# Finding the strain along [111] under uniaxial stress at which AlP (zinc blende) attains a target volume per atom

This section determines the strain along [111] under uniaxial stress at which AlP (zinc blende) has a volume per atom of 20.359 Å³, to within 0.020 Å³, using PBEsol calculations in VASP. I could run the calculations only at the following settings: -1, 0, +1 and +2 %.

My first calculation was made at +2 % and gave 20.703 Å³. It is known that stretching a crystal usually gives it more volume. Because the current value was too high, this pointed to +1 % as the next setting, and the run there gave 20.586 Å³.

A linear estimate from the last two results puts the target near -0.9 %. I used the closest available setting, -1 %, which gave 20.357 Å³. The run at -1 % gave 20.357 Å³, which meets the target of 20.359 Å³.